This search targets a surface energy of 0.330 J/m², within 0.080 J/m², among 10 films with (11-20) faces. Each candidate is calculated separately with PET-MAD-S 1.6 in UPET 0.3.1.

For each candidate, the mean nearest-neighbour distance is known from earlier calculations and is listed below.

| candidate | crystal structure | film | mean nearest-neighbour distance (Å) |
|---|---|---|---|
| Ba2Ag2BiP(11-20) | P-6m2 | 7.1 Å | 2.82 |
| Li2Mg4CoAu(11-20) | R-3m | 11.3 Å | 2.67 |
| AlIn2Sb2As(11-20) | P3m1 | 6.6 Å | 2.65 |
| HfTaN2(11-20) | P-6m2 | 7.5 Å | 2.13 |
| AlGa2AsP2(11-20) | P3m1 | 5.9 Å | 2.35 |
| CdPbTeS(11-20) | R3m | 4.3 Å | 2.65 |
| TiMoN2(11-20) | P-6m2 | 5.8 Å | 2.01 |
| CdHg2Se3(11-20) | P3m1 | 6.5 Å | 2.62 |
| NbSiC2(11-20) | R3m | 4.8 Å | 1.88 |
| MgCdTe2(11-20) | P3m1 | 9.1 Å | 2.76 |

Guided by earlier results for films with (11-20) faces, in which the surface energy is mostly lower where the mean nearest-neighbour distance is larger, the search proceeds accordingly.

For TiMoN2(11-20), the first candidate, the surface energy comes out as 2.358 J/m². To lower the result, the search moves to a larger mean nearest-neighbour distance with MgCdTe2(11-20) (2.76 Å), which gives 0.295 J/m². The search concludes with this crystal, which matches the target.